Using PBEsol in SIESTA 5.4.2, I looked for the pressure that brings the lattice parameter b of AlCuAg (Imm2) to 3.2336 Å, to within 0.0020 Å. I should say that runs are possible at 0, 1.5, 3 and 6 GPa and at nothing in between.

Starting at 6 GPa, the result was 3.1872 Å.

The value so far is too low. Since pressure usually shortens the lattice parameters, the next setting belongs on the side that corrects this, so I tried 1.5 GPa, which gives 3.2189 Å.

A linear estimate from the last two runs gives about -0.6 GPa. The next run was therefore at 0 GPa, the nearest available setting, with a result of 3.2327 Å.

That meets the target within the tolerance, so there was no need to go further. In all, the search used three runs.